Target: shortest interatomic distance of 2.45 Å, within 0.01 Å, among 9 crystals of space group Pnma. Method PBEsol, program unnamed, one candidate per run.

Candidates and their mean atomic masses, known in advance:

```
candidate	mean atomic mass (u)
Ga2Au	112.1
WP	107.4
Nb2C	65.9
RhSi	65.5
HfSi	103.3
Al3Ni	34.9
SiC	20.0
SbSI	93.6
PbO2	79.7
```

Previous results show that, for crystals of space group Pnma, the mean atomic masses and shortest interatomic distances mostly rise together: a higher mean atomic mass goes with a larger shortest interatomic distance. The choice was made accordingly.

1. Al3Ni is calculated first: 2.43 Å.
2. To raise the value, Nb2C is calculated (mean atomic mass 65.9 u, higher): 2.17 Å.
3. Nb2C does not follow the rule of thumb: its result moved away from the target. Factors besides the mean atomic mass matter. Search continued. To raise the value, WP is calculated (mean atomic mass 107.4 u, higher): 2.46 Å.

The crystal sought is therefore this one. No further candidates were examined.